### Finding the pressure at which AlGa2InSb2As2 (Cm) reaches a target density

The density of AlGa2InSb2As2 (Cm) depends on the pressure. Using PBE in CP2K 2026.2, we search for the setting that brings it to 5.090 g/cm³, within 0.009 g/cm³. Each run must use one of the following settings: 0, 0.5, 1 and 2 GPa.

A first calculation is made at 0 GPa. The result is 4.904 g/cm³. It is known that pressure raises the density. With the present value too low, the search therefore continues with 1 GPa, and the result is 5.000 g/cm³. The last two runs suggest, by a linear estimate, a setting of about 1.94 GPa. The closest one available is 2 GPa, and it yields 5.089 g/cm³. Since this is within the tolerance, the search is complete.